Which of 13 crystals that contain zirconium has a transverse speed of sound of 2.589 km/s, within 0.070 km/s? Candidates are calculated one by one with MACE-MPA-0 in MACE.

Earlier calculations supply mean nearest-neighbour distance for all candidates, listed below.

\begin{tabular}{lr}
\hline
candidate & mean nearest-neighbour distance (Å) \\
\hline
CaZrSeO2 (P4/mmm) & 2.3873 \\
Zr5Bi3P (P6\_3/mcm) & 2.8560 \\
ZrHfCoNi3Si4 (P2) & 2.3791 \\
ZrSi2SnO8 (Pm) & 1.8767 \\
ZrNb2CrN4 (Cm) & 2.1616 \\
SrZrO3 (Pnma) & 2.2099 \\
Zr7HfN8 (C2/m) & 2.2763 \\
ZrTaVSi6 (P2) & 2.5383 \\
Sr2ZrNbO6 (P4/m) & 2.1846 \\
Zr2InB (P6\_3/mmc) & 2.5722 \\
Zr4Nb2N3 (C2/m) & 2.2380 \\
ZrHfN2 (P4/mmm) & 2.2829 \\
Sr2ZrPbO6 (Fm-3m) & 2.2726 \\
\hline
\end{tabular}

Earlier results on crystals that contain zirconium show a trend: where mean nearest-neighbour distance is larger, transverse speed of sound is mostly lower. Candidates are chosen with this in mind.

Run 1, Sr2ZrNbO6: 3.730 km/s.

The result is above target, so Zr2InB, with a larger mean nearest-neighbour distance of 2.5722 Å, is next. It gives 2.595 km/s.

This crystal meets the target within tolerance. The search stops here.